**Matching a set value of density in a screen of crystals that contain titanium**

Among 10 crystals that contain titanium, one with a density of 3.90 g/cm³, within 0.10 g/cm³, was sought. The density was calculated for one candidate at a time with the chgnet package at the CHGNet 0.3.0 level. Known values of the mean atomic mass for the candidates are listed as follows.

| candidate | structure | mean atomic mass (u) |
|---|---|---|
| NaLuTi2O6 | Amm2 | 39 |
| La2TiCoO6 | Fm-3m | 48 |
| TiH2 | fluorite | 17 |
| Ti2VWSi8 | C222 | 46 |
| Ti2N | I4_1/amd | 37 |
| TiTa2CrO8 | Imm2 | 49 |
| TiNbV2O8 | Immm | 31 |
| Ti2GeO6 | C222 | 29 |
| HfTiNb2C2N2 | P3m1 | 58 |
| TiSiO4 | Cmmm | 23 |

Earlier results for crystals that contain titanium show that those with a higher mean atomic mass mostly have a higher density. This is used to guide the choice of candidates.

The calculations began with TiSiO4, whose density came out as 4.17 g/cm³.

Since the last result was too high, a candidate with a lower mean atomic mass was taken. For TiH2 (17 u), 3.84 g/cm³ was obtained.

The target of 3.90 g/cm³ is thus met within the tolerance, and the search is concluded after two runs.